For Fe2TeS6 (P4_2/mnm), the maximum atomic spin moment should reach 1.375 μB, give or take 0.050 μB. The setting varied is the pressure, and each run uses r2SCAN in VASP 6.6.1. Runs are available only at the following settings: 0, 5, 10, 15 and 20 GPa.

A first run at 0 GPa yields 2.767 μB. Since the first value, taken at one end of the available settings, was too high, the remaining candidates all lie on a single side. Next comes 10 GPa, and it gives 1.600 μB. Going the same way a bit further, the run at 15 GPa gives 1.376 μB. This is close enough to 1.375 μB, so no further runs are needed.